At which thickness of a film with (100) faces does the mean nearest-neighbour distance of Ta8W (I4/mmm) reach 2.769 Å, within 0.003 Å? r2SCAN calculations in the unnamed code answer this. No setting other than 4.9, 9.8, 14.7 and 19.6 Å can be run.

Run one, at 19.6 Å: 2.779 Å. An extreme setting was tried first and returned a value above the target. The search continues on the one side left, with 14.7 Å, which gives 2.768 Å. This matches the target within the tolerance. The search ends here, after two runs.